# How the pressure sets the Debye temperature of Cu3Pt (Cu3Au type)

The question is simple: for which pressure does the Debye temperature of Cu3Pt (Cu3Au type) come to 319.5 K, within a margin of 0.7 K? Calculations with PET-OMAD-S in UPET 0.3.1 supply the answer. The calculations can only be run at a fixed set of settings, however: 0, 1.5, 3 and 4.5 GPa.

Starting at 1.5 GPa, we obtain 315.6 K. The value falls short of the target. With only one point, the direction is not yet clear, so we try 3 GPa next, which yields 319.9 K. This falls within the tolerance of the target, and the search ends after two runs.